This section traces a search for the strain along [100] under uniaxial stress at which the transverse strain of Ti3Al8Mo (Amm2) equals 0.4 %, within 0.1 %, based on PBEsol calculations performed in GPAW 26.7.0. Calculations are available only at the following settings: -1.5, -0.75, +0.75 and +1.5 %.

The first run, at +0.75 %, gives -0.2 %. The current value is too low, and the physics offers a clear guide here: a crystal that is stretched in one direction usually shrinks across it. Following this, the search turns to -1.5 %, where the value is 0.5 %. This meets the target of 0.4 % within the tolerance, which concludes the search after two runs. Interpolated between the runs, the setting for exactly 0.4 % is about -1.179 %.